The target was a mean nearest-neighbour distance of 2.5009 Å, within 0.0020 Å. The candidates were 14 crystals that contain cobalt. I calculated one at a time, with EAM in LAMMPS. For guidance I used the mean atomic mass, which is known for all of them:

| candidate | structure | mean atomic mass (u) |
|---|---|---|
| FeCoNi2 | I-4m2 | 58.04 |
| Co5Pd | P-3m1 | 66.85 |
| CoNiPt2 | Pmmm | 126.95 |
| FeCo3Ni4 | P2/m | 58.43 |
| CoNiPd | P3m1 | 74.68 |
| Fe3CoNi4 | Pm | 57.66 |
| Co2Ni6Pd3Pt | Pmm2 | 82.03 |
| Fe2CoNi2 | Imm2 | 57.60 |
| AlCo3 | P-3m1 | 50.95 |
| Fe2Co3Ni | Pmm2 | 57.86 |
| Co2PdPt | P2_1/m | 104.84 |
| Co3Ag | Pmmn | 71.17 |
| CoNi2Cu | Cmmm | 59.97 |
| FeCo9 | P-6m2 | 58.62 |

The choice follows a trend seen for crystals that contain cobalt: where the mean atomic mass is higher, the mean nearest-neighbour distance is mostly larger too.

The first run was for Co3Ag. It gave a mean nearest-neighbour distance of 2.5514 Å. Too high. Next was AlCo3, with a lower mean atomic mass of 50.95 u. The result was 2.4893 Å. A linear estimate from the last two results points to a mean atomic mass near 54.73 u. The closest remaining candidate is Fe2CoNi2 (57.60 u). The result was 2.4985 Å. A straight line through the last two results puts the target at a mean atomic mass of about 59.33 u. Of those left, CoNi2Cu comes nearest, at 59.97 u. It gave 2.5050 Å. The result was above the target. So I went to a lower mean atomic mass and chose Fe3CoNi4 (57.66 u). That gave 2.4947 Å. The value was too low, so the next candidate needed a higher mean atomic mass. FeCo9 has 58.62 u. Its result was 2.5022 Å. FeCo9 hits the target at 2.5022 Å, after six runs.